At what strain along [0001] under uniaxial stress does K2PdC2 (P-3m1) reach a minimum direct gap of 1.409 eV, to within 0.004 eV? Calculations with PBEsol in VASP answer this. Any answer must be taken from the settings that can actually be run, which are 0, +0.5, +1 and +1.5 %.

The first run, at 0 %, gives 1.350 eV. With the first run at the end of the available range and its result too low, the search can only move one way. Next is +1 %, which gives 1.409 eV. This meets the target of 1.409 eV within the tolerance, so no further runs are needed.